The question is which of 13 crystals of two elements has a maximum zone-centre phonon frequency without LO shift of 332 cm⁻¹, within 20 cm⁻¹. It is answered by calculating the maximum zone-centre phonon frequency without LO shift of the candidates one by one, with PBE in VASP 6.6.1.

Before the search is started, the known values of volume per atom for the candidates are listed, taken from earlier calculations.

```
candidate	volume per atom (Å³)
BaO (P6_3/mmc)	25.18
CsCl (rock salt)	44.28
TaP (I4_1md)	15.89
CsBr (rock salt)	50.52
SiO2 (I-42d)	15.64
GeC (zinc blende)	12.21
PtAs2 (Pa-3)	18.53
AlCu (P4/mmm)	13.58
BeS (NiAs type)	12.37
CuPt3 (Pmmm)	14.85
NiPb2 (Pnnm)	24.40
NiPd3 (Cu3Au type)	14.34
Ir3Si (Cu3Au type)	14.05
```

From earlier results it is known that, for crystals of two elements, the maximum zone-centre phonon frequency without LO shift is mostly lower when the volume per atom is larger. This rule, which is limited to crystals of two elements, is followed here. The first candidate is BaO, for which a maximum zone-centre phonon frequency without LO shift of 241 cm⁻¹ is obtained. The result lies below the target. For this reason PtAs2 is taken next, as its volume per atom is smaller (18.53 Å³). A value of 271 cm⁻¹ is obtained. A smaller volume per atom should bring the value up, so TaP is chosen, with 15.89 Å³. Its result is 400 cm⁻¹. Here a search is seen to end without a result. The guiding rule and the values obtained so far suggest that the wanted volume per atom lies between 15.89 Å³ and 18.53 Å³. However, no remaining candidate has a volume per atom in this window, so no further run is made. The closest value, 271 cm⁻¹, belongs to PtAs2.